Calculations with PET-OMAD-S in UPET, carried out for one candidate at a time, are used to find which of 10 crystals of space group R-3m has a Debye temperature of 977 K within 20 K.

Values of mean nearest-neighbour distance for the candidates, obtained in earlier calculations, are collected in the table below.

```
candidate,mean nearest-neighbour distance (Å)
YSc3P4,2.656
Al4CuIr,2.507
Sc2ZrB6,2.041
AgBiS2,2.745
MgHfBi2,2.980
KYO2,2.409
TaWGe2,2.560
KScO2,2.277
KLaO2,2.555
TaNbCN,2.181
```

In earlier work on crystals of space group R-3m, crystals with a larger mean nearest-neighbour distance were mostly found to have a lower Debye temperature. The search uses this tendency to select candidates.

The first candidate is YSc3P4, with a Debye temperature of 500 K. The value lies below the target. The search therefore moves to Sc2ZrB6, with a smaller mean nearest-neighbour distance of 2.041 Å, and obtains 982 K. This crystal thus meets the target of 977 K within the tolerance and ends the search after two runs.